Looking through germanium-doped crystals for a given substitution energy

Our task is to find, among 11 germanium-doped crystals, a crystal with a substitution energy of 1.856 eV, within 0.080 eV. Each candidate gets its own PBEsol calculation in GPAW 26.7.0. The table below collects the change in volume per atom of each candidate, as earlier calculations give it.

| candidate | crystal structure | defect | change in volume (%) |
|---|---|---|---|
| ZnAg2SiO4 | Pc | Ge-doped, cell of 32 atoms | 1.60 |
| Mo3Si | Pm-3n | Ge-doped, cell of 32 atoms | 0.36 |
| Ti2NbAl3 | P-3m1 | Ge-doped, cell of 36 atoms | -0.22 |
| Al2InAs3 | C222 | Ge-doped, cell of 24 atoms | 0.38 |
| Al2InAsP2 | P3m1 | Ge-doped, cell of 24 atoms | 0.98 |
| Al3As2P | I-4m2 | Ge-doped, cell of 30 atoms | 0.26 |
| GaIn2Te2Se | P3m1 | Ge-doped, cell of 24 atoms | 0.16 |
| Ga | Cmce | Ge-doped, cell of 32 atoms | 0.29 |
| Ga3AlAs4 | Cm | Ge-doped, cell of 32 atoms | 0.86 |
| Ti2NbAl12Mo | Pmmm | Ge-doped, cell of 32 atoms | -0.17 |
| ZrCuSiAs | P4/nmm | Ge-doped, cell of 32 atoms | -0.20 |

If we look at earlier results for germanium-doped crystals, a larger change in volume per atom mostly comes with a higher substitution energy. We choose the next candidate with that in mind. Our first calculation, for Ge-doped GaIn2Te2Se, gives a substitution energy of 0.368 eV. The result is below the target, so we go for a larger change in volume per atom. With Ge-doped Al2InAsP2, at 0.98 %, we get 1.834 eV. That is the one we want, so we stop the search after two runs.